Using MEAM in LAMMPS, we look for the biaxial strain in the (0001) plane at which Ti (hcp) reaches a density of 4.426 g/cm³, allowing 0.006 g/cm³ either way. Only a fixed set of settings is available for runs, namely 0, +0.8, +1.6 and +2.4 %.

The first run, at 0 %, gives 4.514 g/cm³. We know that stretching a crystal usually lowers its density. With the current value too high, that points toward +0.8 %, which comes out at 4.472 g/cm³. A linear estimate from the last two runs gives about +1.68 %. The nearest setting we can use is +1.6 %, and it gives 4.430 g/cm³. This falls inside the tolerance, so the search is finished.